**Pressure required for a given band gap of AgInTe2 (I-42d)**

Calculations with rMS-RPBEl in VASP are used to find the pressure that brings the band gap of AgInTe2 (I-42d) to 0.246 eV within 0.004 eV. Calculations are available only at the following settings: 0, 0.5, 1, 1.5 and 2 GPa.

At 0 GPa, the initial run gives 0.202 eV. The first run, at the extreme setting, fell short of the target. The search is thus confined to one side, and the next run, at 0.5 GPa, gives 0.225 eV.

A straight line through the last two runs reaches the target at about 0.96 GPa. The nearest available setting is 1 GPa, which gives 0.247 eV. This satisfies the tolerance, and the search is concluded.